## InSbPN (P3m1): adjusting biaxial strain in the (0001) plane to reach a set volume per atom

This search aimed to find the biaxial strain in the (0001) plane that brings the volume per atom of InSbPN (P3m1) to 22.1 Å³, within 0.1 Å³. All runs used PBE+D3(BJ) in VASP. Runs were only possible at -1, 0, +1 and +2 %.

At 0 %, the first calculation gave 22.5 Å³.

Because stretching a crystal usually gives it more volume and the last result was too high, the next setting followed directly: −1 %. Its run gave 22.2 Å³.

With that, the target was met and the search was closed.